Finding the strain along [110] under uniaxial stress at which CdTe (zinc blende) reaches a target transverse strain

Sought: the strain along [110] under uniaxial stress that brings the transverse strain of CdTe (zinc blende) to -0.429 %, within 0.080 %. Each run uses r2SCAN in GPAW. The available settings are -2.4, -1.2, +1.2 and +2.4 %. No other setting can be run.

At -1.2 %, the first calculation gives 0.399 %.

It is known that a crystal that is stretched in one direction usually shrinks across it. Because the current value is too high, the next run used +2.4 % and obtained -0.815 %.

A linear estimate puts the target at roughly +1.3 %, so the next run is at +1.2 %, the closest setting. It gives -0.405 %.

Since the result is within the tolerance, the search ends.